The aim is to find, among 12 crystals that contain magnesium, one with an entropy at 298 K of 16.0 J/(K·mol of atoms) (tolerance 0.9 J/(K·mol of atoms)). Candidates are calculated one by one using PET-OMAD-S in UPET.

Previous calculations supply the mean nearest-neighbour distance of each candidate, shown in the table that follows.

```
candidate    structure  mean nearest-neighbour distance (Å)
Mg3ZnO4          Pm-3m                               2.1156
SrMg2         P6_3/mmc                               3.3438
Mg2TiSnO6           R3                               1.9729
MgCd3Te4         P-43m                               2.7968
MgCdSe2            R3m                               2.5929
MgZn3S4          P-43m                               2.3413
NaMgAs          P4/nmm                               2.7774
Mg3ZnTe4         P-43m                               2.7021
LiMgPtSn         F-43m                               2.7770
CaMg3S4          Pm-3m                               2.6579
Y2MgB6            R-3m                               2.0913
Li4MgZn3As4      P-43m                               2.5605
```

For crystals that contain magnesium, earlier results link a larger mean nearest-neighbour distance to a higher entropy at 298 K in most cases, so candidates were chosen with this in mind.

A first calculation for MgZn3S4 returns 28.8 J/(K·mol of atoms).

As the result exceeds the target, the next candidate has a smaller mean nearest-neighbour distance. Y2MgB6 (2.0913 Å) yields 14.3 J/(K·mol of atoms).

On a linear estimate the target corresponds to a mean nearest-neighbour distance of about 2.1206 Å. Among those left, Mg3ZnO4 lies closest with 2.1156 Å. Its result is 16.2 J/(K·mol of atoms).

This crystal is therefore the one sought, and the search ends here.